There are 10 crystals of space group C2. We need one with a formation energy of −0.5602 eV/atom within 0.0700 eV/atom. Each candidate is run separately with PBEsol in VASP 6.6.1. The table lists the volume per atom for each candidate, from earlier calculations.

| candidate | volume per atom (Å³) |
|---|---|
| CsRbLa2Si8 | 23.5 |
| Zn4SiSn3P8 | 21.4 |
| Sc2In2As3F3 | 21.5 |
| MgZn5O6 | 11.8 |
| SbAs | 26.0 |
| Ga2In8As8PN | 25.2 |
| InAu4Sn | 19.3 |
| W2MoSi3Ge3 | 14.1 |
| Ga3As2PO12 | 13.6 |
| V2AgBiO7 | 14.8 |

The choice follows a trend seen in earlier results. For crystals of space group C2, those with a larger volume per atom mostly have a higher formation energy. We start with Ga3As2PO12. Result: −1.7641 eV/atom. Below target. Next candidate: Sc2In2As3F3, whose volume per atom is larger at 21.5 Å³. Result: −1.6593 eV/atom. Too low, so we look for a larger volume per atom. SbAs has 26.0 Å³. It gives 0.0488 eV/atom. A straight line through the last two results puts the target at a volume per atom of about 24.4 Å³. Of those left, Ga2In8As8PN comes nearest (25.2 Å³). It gives −0.1410 eV/atom. Too high. Next is a crystal with a smaller volume per atom: CsRbLa2Si8, at 23.5 Å³. It gives −0.1846 eV/atom. The search ends here without a match. The expected volume per atom lies between 21.5 Å³ and 23.5 Å³. This follows from the data collected and the rule used to pick candidates. The untried candidates all lie outside this range. CsRbLa2Si8 came closest, with −0.1846 eV/atom.